**Dependence of the volume per atom of BaCaTi2O6 (P4/mmm) on strain along [001] under uniaxial stress**

The aim was to find the strain along [001] under uniaxial stress at which the volume per atom of BaCaTi2O6 (P4/mmm) reached 12.04 Å³, within 0.01 Å³. This was determined by calculations with PBEsol in Quantum ESPRESSO. Runs were possible only at the following settings: -2, -1, 0, +1 and +2 %.

The initial setting was 0 %, for which 11.98 Å³ was obtained.

The current value was too low, and because stretching a crystal usually gives it more volume, the search turned to the side this implied. At +1 % the result was 12.04 Å³.

The value was within the tolerance, so the search concluded after two runs.